For ZnCdO2 (Cm), the biaxial strain in the (001) plane is varied until the in-plane stress comes to -1.16 GPa within 0.20 GPa, with each run calculated by PET-MAD-S 1.6 in UPET 0.3.1. For now, the runs are limited to the settings -2, -1, +1 and +2 %.

A first run at +1 % comes out at 0.62 GPa. So far the result is too high. It is known that more stretching needs more tensile stress. Following this, the search moves to -1 % and obtains -0.72 GPa.

Following a linear estimate from the last two results, the target lies near -1.7 %, so the next run is at -2 %. It gives -1.49 GPa. Neither -2 % nor -1 % is close enough, although these neighbouring settings give results on either side of -1.16 GPa. Of the two, -2 % is closer, at -1.49 GPa. A linear estimate between them reaches the target at roughly -1.6 %.